# On the pressure at which CuPd (CsCl type) attains a set mean nearest-neighbour distance

For CuPd (CsCl type), the pressure is varied until the mean nearest-neighbour distance equals 2.5084 Å within 0.0030 Å. All runs use MEAM in LAMMPS. Only the settings 0, 4, 8, 12 and 16 GPa can be used for runs.

First, 16 GPa is tried, giving 2.4811 Å. The value so far is too low. Since pressure usually brings the atoms closer together, 12 GPa was run next. It gave 2.4950 Å.

A straight line through the two latest results meets the target at about 8.1 GPa. The setting 8 GPa is taken as nearest and gives 2.5103 Å. With this, the target of 2.5084 Å is matched within the tolerance. The search ends here.

The runs are collected in the following table, in the order in which they were carried out.

| pressure (GPa) | mean nearest-neighbour distance (Å) |
|---|---|
| 16 | 2.4811 |
| 12 | 2.4950 |
| 8 | 2.5103 |